Search among crystals that contain oxygen for a given minimum direct gap

Target: a minimum direct gap of 4.0 eV ± 0.2 eV. Candidates: 15 crystals that contain oxygen. Method: G0W0@PBE, VASP, one candidate per run. No relaxation was performed at this stage. The structures had already been relaxed with PBE.

Known mean atomic mass of the candidates:

| candidate | structure | mean atomic mass (u) |
|---|---|---|
| Ba2PbO4 | I4/mmm | 78.0 |
| MgZnCdO3 | Imm2 | 41.7 |
| Ca2ZrTiO6 | Fm-3m | 31.5 |
| Li2NbBiO6 | R3 | 41.2 |
| MgZnSn2O6 | R3 | 42.3 |
| MgGa2SiO6 | P-6m2 | 28.8 |
| MgH4Cl2O2 | C2/m | 14.6 |
| ZrTiPb2O6 | Amm2 | 64.9 |
| Mg3ZnO4 | R-3m | 25.3 |
| SiSnN2O | Cc | 38.2 |
| ZrHfGe2O8 | C2/m | 45.2 |
| Zn3CdO4 | Cm | 46.6 |
| ScGaIn2O6 | P-6m2 | 44.0 |
| YAlO3 | R-3c | 32.8 |
| ScGa3O6 | R3 | 35.0 |

Earlier work on crystals that contain oxygen shows that a higher mean atomic mass is mostly found together with a smaller minimum direct gap, and this is used to direct the search.

Candidate 1: Zn3CdO4. Result: 1.1 eV. Since the value lies below the target, Mg3ZnO4 is chosen for its lower mean atomic mass of 25.3 u. Its result is 5.1 eV. Joining the two latest results by a straight line places the target near a mean atomic mass of 31.2 u. Ca2ZrTiO6, with 31.5 u, is the nearest remaining candidate and yields 4.0 eV. The crystal sought has thus been found, and the search is complete.